The task is to identify, from 10 crystals of space group I-4m2, a crystal whose Debye temperature equals 250 K within 10 K. I proceed candidate by candidate, calculating the Debye temperature with PBEsol in VASP 6.6.1. For each candidate the mean atomic mass is already known. It is listed in the following table.

| candidate | mean atomic mass (u) |
|---|---|
| Al2GaAsN2 | 37.8 |
| Mg2HgSe2S | 73.2 |
| ScTaO4 | 48.3 |
| Zn2CdSe3 | 80.0 |
| Sc2AgAsSe2 | 71.8 |
| Mg4CdSe3S2 | 51.1 |
| LuTaO4 | 70.0 |
| ZnCd2S3 | 64.4 |
| Al2GaSbP2 | 51.2 |
| B3SbAs2 | 50.7 |

To choose among the candidates, I rely on a trend seen in earlier results for crystals of space group I-4m2: where the mean atomic mass is higher, the Debye temperature is mostly lower. A first calculation, for Zn2CdSe3, gives 235 K. Too low. The next choice is therefore Mg2HgSe2S, with a lower mean atomic mass of 73.2 u. Its result is 204 K. Contrary to expectation, Mg2HgSe2S moves the result away from the target. The mean atomic mass is thus only a partial guide, but I keep to the search. Since the value falls short of the target, the next candidate should have a lower mean atomic mass. I chose Sc2AgAsSe2 (71.8 u) and obtained 137 K. With Sc2AgAsSe2 the value went the wrong way, against the expected tendency. Clearly the mean atomic mass does not settle the matter alone, and the search goes on. Since the value falls short of the target, the next candidate should have a lower mean atomic mass. I chose ZnCd2S3 (64.4 u) and obtained 251 K. That matches the target of 250 K, and the search among the crystals is complete.